Screening of films with (010) faces that contain phosphorus for electron affinity

Calculations with HSE06@PBE in GPAW 26.7.0, made for one candidate at a time, are used to identify which of 11 films with (010) faces that contain phosphorus has an electron affinity of 4.00 eV, within 0.06 eV. The crystal structures were relaxed beforehand with PBE. For each candidate, the band gap is known from earlier calculations and is given here.

| candidate | crystal structure | film | band gap (eV) |
|---|---|---|---|
| Al4GaAsP4(010) | Cm | 3.9 Å | 2.9 |
| Al4As3P(010) | Cm | 8.0 Å | 1.9 |
| AlGa3As2P2(010) | Cm | 4.0 Å | 2.5 |
| AlGaInP3(010) | Cm | 6.0 Å | 1.4 |
| Al6As5P(010) | Cm | 18.1 Å | 1.7 |
| Al3AsP2(010) | Imm2 | 5.9 Å | 0.9 |
| AlGaTlP3(010) | Imm2 | 6.0 Å | 1.0 |
| Al2GaInP4(010) | Cm | 9.9 Å | 1.8 |
| Al3As2P(010) | Imm2 | 6.0 Å | 1.1 |
| Al2GaIn2P5(010) | Cm | 4.0 Å | 2.7 |
| AlGa2SbPN(010) | – | 7 Å, Sb at the surface | 2.2 |

Among films with (010) faces that contain phosphorus, a larger band gap has mostly gone with a smaller electron affinity in earlier results. The choice of candidate follows this.

For the first candidate, Al4GaAsP4(010), the electron affinity comes out as 3.43 eV. Since the result falls short of the target, the next candidate is AlGa2SbPN(010), with a smaller band gap of 2.2 eV. Its result is 3.39 eV. With AlGa2SbPN(010), the value moves away from the target despite the rule of thumb, so the band gap cannot be all that counts. The search proceeds. A smaller band gap is needed after this low result, and AlGaInP3(010), at 1.4 eV, is calculated next, giving 4.57 eV. The last two results, on a straight line, point to a band gap near 1.8 eV. Among the candidates not yet calculated, Al2GaInP4(010) (1.8 eV) lies nearest and gives 4.14 eV. A straight line through the last two results places the target at a band gap of about 1.9 eV. Of the remaining candidates, Al4As3P(010) comes closest (1.9 eV), and it gives 3.96 eV. Since its value falls within the tolerance, this crystal is the one sought.